**Search over pressure for the lattice parameter c of AlGaInP3 (Cm)**

For AlGaInP3 (Cm), the pressure giving a lattice parameter c of 5.6538 Å, within 0.0050 Å, was sought. The runs used GFN1-xTB in tblite 0.8.0. Runs were available for 0, 1, 2 and 4 GPa, and only for these.

At 0 GPa, the starting point, the result was 5.6829 Å. The result up to this point was too high, and pressure usually shortens the lattice parameters. The search accordingly moved to 2 GPa, where the value was 5.6305 Å. From the last two runs, a linear estimate placed the target near 1.1 GPa. Since 1 GPa was the closest available setting, it was used, giving 5.6559 Å. This lay close enough to 5.6538 Å, and the search was ended after three runs.